**Dependence of the band gap of Cd2Pb3Se5 (C2/m) on biaxial strain in the (001) plane**

This section determines the biaxial strain in the (001) plane at which the band gap of Cd2Pb3Se5 (C2/m) reaches 0.776 eV, within 0.002 eV. The question is answered by calculations with r2SCAN in VASP. Calculations can be performed only at the following settings: -2, -1, 0, +1 and +2 %.

An initial calculation at 0 % yields 0.752 eV. The value falls short of the target, but one run gives no indication of the direction to take. A second run at -1 % gives 0.731 eV. Drawing a straight line through the two most recent runs gives an estimate of about +1.1 %. Of the available settings, +1 % lies nearest, and the run there gives 0.769 eV. Since the previous change was in the right direction but too small, the setting is advanced to +2 %, where the result is 0.781 eV. The target of 0.776 eV is bracketed by the results for +1 % and +2 %, which are neighbours among the available settings, and neither is within the tolerance. The setting +2 % comes nearest, with 0.781 eV, and a straight-line interpolation suggests that the target corresponds to about +1.6 %.